**On the pressure required for a prescribed density of ZrSe2 (CdI2 type)**

This study seeks the pressure that brings the density of ZrSe2 (CdI2 type) to 5.836 g/cm³, within 0.030 g/cm³, by means of r2SCAN+rVV10 calculations with VASP. In the present work, only the settings 0, 1.5, 3 and 4.5 GPa were accessible to calculation.

The search starts at 0 GPa and returns 5.367 g/cm³. The current value is too low. As pressure raises the density, the appropriate next setting is 1.5 GPa, for which the calculation returned 5.598 g/cm³. A linear estimate from the last two runs gives about 3.0 GPa. The nearest setting that can be used is 3 GPa, yielding 5.777 g/cm³. The change was in the correct direction yet insufficient. Continuing to 4.5 GPa yields 5.928 g/cm³. No available setting meets the target of 5.836 g/cm³ within the tolerance. The adjacent settings 3 GPa and 4.5 GPa bracket it, and the nearer result is that of 3 GPa, namely 5.777 g/cm³. A straight line between the two results would reach the target near 3.6 GPa.